The question addressed here is which strain along [110] under uniaxial stress gives BaZrO3 (cubic perovskite) a volume per atom of 14.681 Å³, to within 0.009 Å³. Runs are carried out with vdW-DF-cx in SIESTA. It should be borne in mind that the workflow permits runs at -2.4, -1.6, -0.8 and 0 % alone.

At 0 %, the starting point, the result is 14.801 Å³. It is known that stretching a crystal usually gives it more volume. With the present value too high, the search therefore moves to -1.6 %, which returns 14.684 Å³. The result is within tolerance, which concludes the search.